Finding a target maximum zone-centre phonon frequency without LO shift among crystals that contain carbon

We look for a maximum zone-centre phonon frequency without LO shift of 646 cm⁻¹, within 10 cm⁻¹, among 16 crystals that contain carbon. Each candidate is calculated separately. The method is PET-OMAD-S, the program UPET.

Below is the mean nearest-neighbour distance of each candidate, as found in earlier calculations.

```
candidate,structure,mean nearest-neighbour distance (Å)
ZrVCN,R3m,2.1392
Hf5Al2C3,R-3m,2.3927
HfTiWC,P-6m2,2.3386
Nb3Ge2SnC2,P3m1,2.2503
Al4SiC2,R-3m,2.0433
GePb4C5,R3m,2.0357
HfTa3C4,Pm-3m,2.2375
ZrNbSiC,R3m,2.3429
Hf5CN4,R-3m,2.2474
Zr2CN,P4/mmm,2.3035
ZrC,zinc blende,2.1852
Ti2Al3C4,P6_3/mmc,2.0366
Ti2VC3,Immm,2.1017
HfTaC,R3m,2.1969
TaNbC2,Pm,2.1292
Zr4AlCdC2,P-6m2,2.4801
```

Earlier results for crystals that contain carbon show a pattern. Those with a larger mean nearest-neighbour distance mostly have a lower maximum zone-centre phonon frequency without LO shift. We use this to choose the next candidate.

The first candidate is Nb3Ge2SnC2. Its maximum zone-centre phonon frequency without LO shift comes out as 664 cm⁻¹.

This is too high. So we pick a crystal with a larger mean nearest-neighbour distance: HfTiWC, with 2.3386 Å. It gives 652 cm⁻¹.

So this is the crystal we were looking for.